At which biaxial strain in the (11-20) plane does the minimum direct gap of YScAl2O6 (P-3m1) come to 4.137 eV, within 0.010 eV? The search answers this with LDA calculations in CP2K 2026.2. The crystal structures had been relaxed with PBEsol before these calculations. Calculations are available only at -0.8, 0, +0.8 and +1.6 %.

The search starts at +1.6 %. The result is 4.064 eV.

The first run used an extreme setting. Its value was too low. Only settings on one side remain. The next run uses +0.8 %. It gives 4.141 eV. The target of 4.137 eV is reached within the tolerance. The search ends after two runs.